# Search over biaxial strain in the (10-10) plane for a chosen basal-plane lattice thermal conductivity at 300 K in SiC (P6_3mc)

Search over the biaxial strain in the (10-10) plane for SiC (P6_3mc), target basal-plane lattice thermal conductivity at 300 K 450.9 W/(m K), tolerance 5.0 W/(m K). Method r2SCAN, program VASP. The calculations can be done at -1, -0.5, 0, +0.5 and +1 % and at no other settings.

Starting at 0 %, the result is 433.3 W/(m K).

Too low. One run does not show which way to go, so a second run at +0.5 %: 400.3 W/(m K).

From a linear estimate through the last two points, the target lies at about -0.27 %. The nearest setting available is -0.5 %, which gives 453.7 W/(m K).

That meets the target 450.9 W/(m K) within tolerance. Search stopped after three runs.